Pressure needed for a target change in volume per atom in SrS (rock salt)

At which pressure does the change in volume per atom of SrS (rock salt) reach −3.3 %, within 0.4 %? Calculations with LDA in SIESTA 5.4.2 answer this. The data set covers 2, 4, 6 and 8 GPa and no other settings.

At 4 GPa, the first run gives −5.8 %. This is below the target, and the direction is not yet known. The next run is at 2 GPa and gives −3.1 %. The target is met within the tolerance. The search ends after two runs.